To find out at which biaxial strain in the (010) plane the mean nearest-neighbour distance of AlGa3As3P (Cm) equals 2.433 Å to within 0.001 Å, a series of PBEsol calculations was run in VASP 6.6.1. Only the settings 0, +0.8, +1.6 and +2.4 % were available for the runs.

Starting at 0 %, the calculation returns 2.407 Å. Physics gives a clear hint here: stretching a crystal usually moves its atoms apart. With the value too low, the next setting to try was +0.8 %, and it produced 2.416 Å.

The last two runs give a straight line that meets the target at roughly +2.31 %, and the run at the closest available setting, +2.4 %, gives 2.433 Å. As this falls within the allowed deviation from 2.433 Å, the search stopped here, having taken three runs in total.